We search 13 crystals that contain silicon for one with a minimum direct gap of 1.07 eV, within 0.20 eV, and calculate each candidate in turn with PBEsol in the unnamed code. The following table gives the formation energy of the candidates, taken from earlier calculations.

| candidate | structure | formation energy (eV/atom) |
|---|---|---|
| HfSiO4 | P-6m2 | -3.041 |
| SiGe2SnO8 | Immm | -1.934 |
| Hf2SiSnO8 | Cmm2 | -2.783 |
| Si5Ge3 | R3m | 0.011 |
| LuInSi2O7 | C2 | -2.789 |
| HfSi5N8 | R-3m | -1.018 |
| SiGeO4 | P-3m1 | -2.148 |
| MgZnSi2O6 | R3 | -2.542 |
| Ru2SiGe | P2_1 | -0.499 |
| SiCN2 | Pmn2_1 | -0.108 |
| ThHfSi2O8 | I-4m2 | -3.273 |
| SiGeO4 | C2/m | -2.161 |
| Si4GeSn | P-1 | 0.054 |

The choice of candidates follows earlier results for crystals that contain silicon, in which those with a higher formation energy mostly show a smaller minimum direct gap.

The first candidate is SiCN2, and its minimum direct gap comes out as 2.29 eV. Since the value is too high, we try Si4GeSn, which has a higher formation energy (0.054 eV/atom). It gives 0.80 eV. This is too low, so we move to a crystal with a lower formation energy: Si5Ge3, with 0.011 eV/atom. It gives 0.97 eV. This is the crystal we look for, and no further candidates are needed.